# Search over biaxial strain in the (0001) plane for a target density in NaRhO2 (R-3m)

For NaRhO2 (R-3m), we vary the biaxial strain in the (0001) plane until the density matches 6.112 g/cm³ within 0.020 g/cm³. All runs use PET-OMat-S in UPET. The available settings are limited to -4.5, -3, -1.5 and 0 %.

Our starting point is 0 %, with a result of 5.893 g/cm³. We know that stretching a crystal usually lowers its density. As the present value is too low, the search continues with -3 % and obtains 6.106 g/cm³. The result meets the target of 6.112 g/cm³ within the tolerance, so the search stops after two runs.